Finding the thickness of a hydrogen-capped film with (110) faces that gives SiGe (zinc blende) a target minimum direct gap

We want to find the thickness of a hydrogen-capped film with (110) faces at which SiGe (zinc blende) has a minimum direct gap of 2.2 eV, to within 0.1 eV, using HSE06@PBE in GPAW 26.7.0. The geometries were taken from an earlier relaxation with PBEsol. Runs are only possible at the following settings: 5.9, 9.8, 13.8 and 17.7 Å.

The first run, at 9.8 Å, gives 1.7 eV. Since the value is too low and one point alone gives no direction, we try 17.7 Å next, which yields 1.4 eV.

Since the last step took us further from the target, the next run is at 5.9 Å, on the opposite side, and gives 2.2 eV. The result is within the tolerance, which completes the search after three runs.